The question here is what strain along [110] under uniaxial stress brings the band gap of ZrSO (P4/nmm) to 0.817 eV, within 0.005 eV. Runs with PW91 in ABINIT 10.8.3 are used to find it. All crystal structures in this set come from an earlier relaxation with PBEsol. Calculations exist at 0, +1, +2 and +3 %. Settings in between were not run.

At 0 %, the first calculation gives 0.721 eV. The first run used a setting at one end of the available range, and its value came out too low. Only settings on one side of it remain, so the next run uses +2 %. It gives 0.781 eV. The last two runs define a straight line that meets the target at about +3.2 %. The nearest setting available is +3 %, where the calculation gives 0.815 eV. The result is within the tolerance, so the search stops here.